# Biaxial strain in the (0001) plane needed for a chosen minimum direct gap in ZrSnSeS3 (P3m1)

This entry tracks a search for the biaxial strain in the (0001) plane that brings the minimum direct gap of ZrSnSeS3 (P3m1) to 2.07 eV, within 0.01 eV, using HSE06@PBE calculations in GPAW. The crystal structures were relaxed beforehand with r2SCAN+D3(BJ), a different method from the one used for the values here. Calculations are available only at the following settings: -0.75, 0, +0.75 and +1.5 %.

At 0 %, the starting point, the result is 2.13 eV. The value is above the target. With only one point the direction is not yet known, so we tried +1.5 % next and got 2.00 eV. From the last two runs, a linear estimate places the target at about +0.69 %. At +0.75 %, the closest available setting, the result is 2.07 eV. That is close enough to the target of 2.07 eV, and the search ends.

The following table gathers the runs described above, listed in the sequence in which they were made.

| strain (%) | minimum direct gap (eV) |
|---|---|
| 0 | 2.13 |
| 1.5 | 2.00 |
| 0.75 | 2.07 |